Here I look among 14 crystals that contain lanthanum for one with a formation energy of -3.55 eV/atom within 0.10 eV/atom, calculating each candidate in turn with r2SCAN in the unnamed plane-wave code.

From earlier calculations, the candidates have the following mean nearest-neighbour distances.

```
candidate,structure,mean nearest-neighbour distance (Å)
La2HSeSF,P3m1,2.63
LiLaZrTiO6,P2/m,2.09
LaLuRh6B4,P6/mmm,2.35
La2Al3Pb,Pmm2,2.84
LaRu2,P6/mmm,2.70
Sr2LaRuO6,R-3,2.11
Ba2LaSbO6,Fm-3m,2.24
LaSiO,R-3m,2.41
LaScSi2O7,C2,1.73
La2O3,R-3c,2.40
La2AlRuO6,P4/mmm,2.07
LaZn,CsCl type,3.25
La2CdNiSb4,P-4m2,2.99
LaScAl2O6,I-42m,1.98
```

I choose using a trend from earlier results for crystals that contain lanthanum: where the mean nearest-neighbour distance is larger, the formation energy is mostly higher as well. My first choice is La2Al3Pb, which gives -0.55 eV/atom. To bring the value down I need a smaller mean nearest-neighbour distance, so I calculate LaScAl2O6 (1.98 Å) and find -3.48 eV/atom. This crystal meets the requirement, and the search ends.